Goal: a mean nearest-neighbour distance of 2.0342 Å (tolerance 0.0020 Å) for Li2O (antifluorite), by adjusting the biaxial strain in the (001) plane. Method: PBE in Quantum ESPRESSO. My runs are restricted to a fixed set of settings, namely 0, +1.2, +2.4 and +3.6 %.

Starting point: +3.6 %, result 2.0482 Å.
The last value was too high. Because stretching a crystal usually moves its atoms apart, I chose +2.4 % for the next run, and it gave 2.0332 Å.
The result lies within the tolerance of the target, so no further runs are needed.
The exact target of 2.0342 Å corresponds to roughly +2.48 %, interpolated between the runs.